Among 11 crystals that contain niobium, I want the one whose shear modulus comes to 50.74 GPa within 5.00 GPa. The shear modulus is calculated with PET-MAD-S 1.6 in UPET, candidate by candidate.

I collect the volume per atom of each candidate from earlier calculations in the table below.

```json
[
  {"candidate": "TaNbN2 (P-3m1)", "volume per atom (Å³)": 10.7},
  {"candidate": "Ta3NbC2 (P3m1)", "volume per atom (Å³)": 13.9},
  {"candidate": "NbVSi2 (Pmmm)", "volume per atom (Å³)": 14.4},
  {"candidate": "Nb5VSn2 (P-4m2)", "volume per atom (Å³)": 18.1},
  {"candidate": "NbMo3 (R-3m)", "volume per atom (Å³)": 16.2},
  {"candidate": "TaNbGe2 (P4/mmm)", "volume per atom (Å³)": 17.8},
  {"candidate": "HfNbC2 (P4/mmm)", "volume per atom (Å³)": 11.8},
  {"candidate": "Nb4P4SeS3 (C2)", "volume per atom (Å³)": 16.6},
  {"candidate": "NbMoO4 (Pmn2_1)", "volume per atom (Å³)": 11.4},
  {"candidate": "HfTa2NbC4 (I4/mmm)", "volume per atom (Å³)": 11.4},
  {"candidate": "TiNbCN (C2/m)", "volume per atom (Å³)": 10.5}
]
```

In earlier results for crystals that contain niobium, volumes per atom and shear moduli mostly move in opposite directions, a larger volume per atom with a lower shear modulus. That guides which candidate I try. Run 1 is Nb4P4SeS3, giving 67.05 GPa. Above target, so I go to TaNbGe2, with a larger volume per atom of 17.8 Å³, and get 52.85 GPa. It matches 50.74 GPa within the tolerance, so this is the crystal I wanted.